**Targeting a given elastic constant C12 within crystals of space group R3m**

The question is which of 9 crystals of space group R3m has an elastic constant C12 of 18.3 GPa, within 1.0 GPa. The elastic constant C12 is calculated with r2SCAN+D3(BJ) in VASP, one candidate at a time.

The table below lists the formation energy of every candidate, taken from earlier calculations.

```
candidate,formation energy (eV/atom)
CSO,-0.5890
WS2,-0.9801
Ga2TeSe,-0.5179
BiSbS3,-0.3816
BiSbTe3,-0.1980
GaInSe2,-0.6429
In2TeSe,-0.5358
TeCO,-0.1259
SeCO,-0.3526
```

The choice is guided by earlier results for crystals of space group R3m: in these, a higher formation energy mostly comes with a lower elastic constant C12.

First, WS2 is calculated, giving an elastic constant C12 of 60.5 GPa.

Since the result exceeds the target, the next choice is BiSbS3, whose formation energy of -0.3816 eV/atom is higher. It yields 29.9 GPa.

A linear estimate from the last two results places the target near a formation energy of -0.1547 eV/atom. The closest remaining candidate is TeCO (-0.1259 eV/atom), which yields 3.9 GPa.

Following a straight line through the two latest results, the target lies at a formation energy near -0.2675 eV/atom, so BiSbTe3 (-0.1980 eV/atom), the nearest remaining candidate, is tried and gives 18.6 GPa.

With this result the crystal sought is found, and no further candidates are examined.